The task was to set the strain along [11-20] under uniaxial stress so that MgZnSe2 (P3m1) had a minimum direct gap of 2.458 eV, within 0.005 eV. Calculations with HSE06@PBE in GPAW answered it. Before these calculations, the structures were relaxed with PBE. The available settings were 0, +0.75, +1.5 and +2.25 %. No others could be used.

A first run at 0 % came out at 2.489 eV.

The first run sat at the edge of the available settings, and its value came out too high. That left one side to search. +0.75 % came next and gave 2.457 eV. This was within the tolerance. The search stopped.